The biaxial strain in the (0001) plane is sought at which In6WO12 (R-3) has a band gap of 3.79 eV within 0.01 eV. Each run is an HSE06@PBE calculation in GPAW 26.7.0. Before these calculations, each structure was relaxed with PBEsol. Calculations are available only at -1.5, -0.75, 0, +0.75 and +1.5 %.

First run: 0 %, with 3.71 eV. This is too low, and one run does not show which way to go, so a second run follows at +1.5 %. It gives 3.59 eV. A linear estimate from the last two runs puts the target near −1.00 %. The closest setting available is −0.75 %, which gives 3.77 eV. Moving further in the same direction, a run at −1.5 % gives 3.79 eV. This meets the target within the tolerance, and no further runs are needed.

The runs are given below in the sequence in which they were performed.

```
strain (%)  band gap (eV)
0                    3.71
1.5                  3.59
−0.75                3.77
−1.5                 3.79
```